At which pressure does the volume per atom of TiN (rock salt) come to 9.494 Å³, to within 0.010 Å³? This question is addressed through PW91 calculations carried out in VASP 6.6.1. Only the settings 0, 1.5, 3, 4.5 and 6 GPa are open to calculation in the present work.

The initial run was made at 0 GPa and produced 9.593 Å³. Because pressure lowers the volume per atom, a value that is too high indicates which side of the range to pursue. The run at 1.5 GPa was chosen on that basis and yields 9.542 Å³. A straight line through the last two runs reaches the target at about 2.9 GPa. The nearest available setting is 3 GPa, which gave 9.492 Å³. This value agrees with the target of 9.494 Å³ within the tolerance, and the search ends here.